At which share of Ga replaced by In does GaS (single layer) have a maximum zone-centre vibration frequency of 373.17 cm⁻¹? A deviation of up to 3.00 cm⁻¹ is accepted. The search uses PET-MAD-S 1.6 calculations run in UPET 0.3.1. Runs are possible only at the following settings: 0, 25, 50, 75 and 100 %.

The first setting is 75 %. It yields 333.25 cm⁻¹. This is below the target. A second point is needed to see the trend. It is taken at 100 % and gives 321.59 cm⁻¹. The last change made things worse. The next setting, 25 %, lies in the opposite direction. It gives 361.22 cm⁻¹. The last two results define a straight line. It meets the target near 2 %. The next run is at 0 %, the nearest available setting, and gives 373.17 cm⁻¹. This value is within the tolerance around the target of 373.17 cm⁻¹. The search is complete after four runs.

The following table gives every run described so far. The rows follow the order in which the runs were made.

\begin{tabular}{lr}
\hline
share replaced (\%) & max. vibration at Γ (cm⁻¹) \\
\hline
75 & 333.25 \\
100 & 321.59 \\
25 & 361.22 \\
0 & 373.17 \\
\hline
\end{tabular}